Our task is to find, among 8 crystals that contain indium, a crystal whose band gap is 1.84 eV, within 0.01 eV. Each candidate is calculated in turn with MS2, using VASP. We did not relax the structures with the same method: that step had already been done with PBEsol.

Before any calculation, we already know the mean atomic mass of each candidate, as listed below.

```
candidate,structure,mean atomic mass (u)
CsBaInP2,P-4m2,89
InAgO,Cmme,80
In4AgAuSn4,C2,124
GaInO3,R32,47
AlInSbAs,P3m1,85
GaIn3As4,Amm2,89
InAu5,Pmm2,183
AlGaIn6As8,Pm,87
```

A useful guide comes from earlier results for crystals that contain indium. Those with a higher mean atomic mass mostly have a smaller band gap, so we pick candidates with this in mind. The search opens with CsBaInP2. Its band gap is 0.32 eV. Since we are below the target, we choose a crystal with a lower mean atomic mass. GaInO3, at 47 u, gives 1.84 eV. This crystal meets the requirement, which completes the search.